Screening crystals that contain gallium for a target formation energy

Task: find which of 14 crystals that contain gallium has a formation energy of -0.358 eV/atom, within 0.080 eV/atom. The formation energy is calculated for one candidate at a time with PBEsol in VASP 6.6.1.

Earlier calculations give the mean nearest-neighbour distance of each candidate:

```
candidate     structure  mean nearest-neighbour distance (Å)
Ga4In3As5N2         R3m                               2.2950
GaBi          CsCl type                               3.1669
LuGaN2           P4/mmm                               2.2593
MgAlGa3CdO8         R3m                               1.9706
GaInB2N4             Cm                               1.7008
Ga4InAs2P3           P1                               2.3935
Zn2AlGa2InO8         Pm                               1.9401
Al2Ga3InN6           Pm                               1.9242
Al3GaIr4          Im-3m                               2.5964
AlGa5Sb4As2          Cm                               2.5375
AlGa2P3              C2                               2.3574
Li8Al3GaRh4       P-43m                               2.5485
La2GaInO6           R-3                               2.0758
AlGa5Sb6           P3m1                               2.6475
```

For crystals that contain gallium, the formation energy is mostly higher where the mean nearest-neighbour distance is larger, according to earlier results. The next candidate is chosen on this basis.

1. First, La2GaInO6 is calculated. Its formation energy is -2.681 eV/atom.
2. To raise the result, GaBi is tried, with a larger mean nearest-neighbour distance of 3.1669 Å. It gives 0.102 eV/atom.
3. To lower the result, AlGa5Sb6 is tried, with a smaller mean nearest-neighbour distance of 2.6475 Å. It gives -0.103 eV/atom.
4. Too high. A candidate with a smaller mean nearest-neighbour distance is next, AlGa5Sb4As2 (2.5375 Å), which gives -0.168 eV/atom.
5. Linear estimate: mean nearest-neighbour distance of about 2.2160 Å. Nearest remaining candidate: LuGaN2 (2.2593 Å), giving -0.965 eV/atom.
6. The result lies below the target, so the search moves to a larger mean nearest-neighbour distance. Ga4InAs2P3, at 2.3935 Å, gives -0.326 eV/atom.

This is the crystal being looked for. The search ends after six runs.